The task is to find, among 11 crystals that contain germanium, one with a Young's modulus of 87.27 GPa, to within 9.00 GPa. Each candidate is calculated separately with MACE-MPA-0 in MACE.

The following table collects the volume per atom of the candidates from earlier calculations.

```
candidate   structure  volume per atom (Å³)
ZrGe2SnO8        C222                12.815
Ta2NbGe6         C222                16.233
Ta2GeSnO8         I-4                11.472
Co3W3SiGe2        P-6                12.998
PdIr3SiGe        Pmma                14.507
TiSi2GeO8        Immm                 9.063
Ca3GeS           Imma                28.759
CuGeAsS           R3m                20.661
Si5Ge2SnC4         R3                14.644
ZnGeP2          P-4m2                20.605
Ge3Sn3N8         R-3m                11.824
```

Earlier data on crystals that contain germanium show a tendency that helps here. Those with a larger volume per atom mostly have a lower Young's modulus, and the next candidate is chosen accordingly. First calculated is CuGeAsS, and the result is 68.74 GPa. The result falls short, and the next choice is ZnGeP2, whose volume per atom of 20.605 Å³ is smaller. It yields 83.34 GPa. The result for ZnGeP2, 83.34 GPa, meets the target. In total the search needed two runs.